We look for the biaxial strain in the (11-20) plane that brings the volume per atom of ScAl2InO6 (R3) to 10.09 Å³, within 0.03 Å³, calculating each setting with PBEsol in the unnamed code. The settings available for the runs are -2, -1, 0, +1 and +2 %, and no others.

The search opens with a run at 0 %, which gives 9.98 Å³. Our value is too low, and stretching a crystal usually gives it more volume. The search therefore moves to +1 %, where we get 10.11 Å³.

This meets the target of 10.09 Å³ within the tolerance. The search is complete. Interpolated between the results, the setting for exactly 10.09 Å³ is about +0.85 %.